The aim of this part of the work was to locate the pressure for which the density of K2LaCuCl6 (Fm-3m) equals 3.338 g/cm³ within a tolerance of 0.030 g/cm³. The calculations were carried out with PBEsol in VASP. Since runs are possible only at 0, 2, 4, 6 and 8 GPa, the answer is restricted to these values.

The first calculation, at 0 GPa, gives 2.931 g/cm³. It is known that pressure raises the density. As the current result was too low, this pointed to 4 GPa as the next setting, and the run there gave 3.226 g/cm³.

Drawing a straight line through the last two points suggests that the target is reached at roughly 5.5 GPa. At the nearest available setting, 6 GPa, the calculation yields 3.343 g/cm³. This is close enough to the target of 3.338 g/cm³ to fall within the tolerance, which ended the search.